## Search over the biaxial strain in the (0001) plane for a target volume per atom in LaYAl2O6 (R32)

Objective: the biaxial strain in the (0001) plane at which LaYAl2O6 (R32) has a volume per atom of 10.70 Å³, to within 0.02 Å³. Method: MACE-MPA-0 as implemented in MACE 0.3.16. Calculations are available only at the following settings: -0.8, 0, +0.8 and +1.6 %.

The first run, at 0 %, gives 10.82 Å³. The current value is too high. Since stretching a crystal usually gives it more volume, the next run uses −0.8 % and gives 10.69 Å³. This lies within the tolerance, and the search ends. Interpolation between runs gives exactly 10.70 Å³ at about −0.738 %.